Calculations with PBEsol in VASP 6.6.1 are used to locate the share of In replaced by Al at which the mean nearest-neighbour distance of GaIn2As3 (Cc) equals 2.465 Å to within 0.003 Å. Runs are available only at 0, 25, 50, 75 and 100 %.

At 25 %, the starting point, the result is 2.496 Å. The value exceeds the target. With a single point the direction is unknown, so the next run is at 50 %, giving 2.479 Å. A linear estimate from the last two runs puts the target near 71 %. The closest setting available is 75 %, and it yields 2.465 Å. This meets the target of 2.465 Å within the allowed deviation. No further runs are needed.